The task is to find which of 10 films that contain vanadium has a maximum atomic spin moment of 2.322 μB, within 0.050 μB. The maximum atomic spin moment is calculated for one candidate at a time with PBE in SIESTA 5.4.2.

The candidates and their mean nearest-neighbour distance, as obtained in earlier calculations, are as follows.

| candidate | crystal structure | film | mean nearest-neighbour distance (Å) |
|---|---|---|---|
| Ti2V3Fe5(110) | – | 10 Å, Ti at the surface | 2.41 |
| V2PSe(11-20) | – | 7 Å, P at the surface | 2.40 |
| VSe(11-20) | – | 7 Å, Se at the surface | 2.53 |
| VPt3(100) | I4/mmm | 5.8 Å | 2.70 |
| V2SO3(100) | – | 9 Å, S at the surface | 1.92 |
| V2Sn3O10(001) | – | 8 Å, V at the surface | 1.92 |
| V2SeO3(100) | – | 9 Å, Se at the surface | 1.95 |
| V2SeS(11-20) | – | 7 Å, S at the surface | 2.43 |
| VNi4Si2Ge(100) | – | 9 Å, V at the surface | 2.34 |
| VO2(100) | – | 9 Å, O at the surface | 1.84 |

In earlier work on films that contain vanadium, crystals with a larger mean nearest-neighbour distance have mostly shown a larger maximum atomic spin moment. The next candidate is chosen with this in mind.

Starting with V2SeO3(100), the result was 1.458 μB. Too low. Following the rule of thumb, V2SeS(11-20) was chosen next for its larger mean nearest-neighbour distance of 2.43 Å, and it gave 2.305 μB. This identifies the crystal in question, and no further candidates were examined.